# Screening crystals of space group I-4m2 for a given minimum direct gap

Which of 12 crystals of space group I-4m2 has a minimum direct gap of 1.038 eV, within 0.060 eV? The minimum direct gap is calculated with LAK in VASP 6.6.1, one candidate at a time. Each candidate has a formation energy from earlier calculations. These are listed below.

```
candidate  formation energy (eV/atom)
AlIn2As3                      −0.4805
SiGe                           0.6355
Al5As4P                       −0.6152
In5As4P                       −0.4539
Al3As2P                       −0.6362
Ga3As2P                       −0.5074
HfTiS4                        −1.5361
Mg2ZnTe3                      −0.8387
Ga5AsP4                       −0.5561
Mg5Te3Se2                     −1.1283
Ga5As4P                       −0.4984
Al5AsP4                       −0.7213
```

For crystals of space group I-4m2, earlier results link a higher formation energy to a smaller minimum direct gap in most cases. Candidates are chosen with this in mind.

The first candidate is Al3As2P. Its minimum direct gap comes out as 2.533 eV. Above target, so the next candidate is SiGe, with a higher formation energy of 0.6355 eV/atom. It gives 1.063 eV. The search ends with this crystal.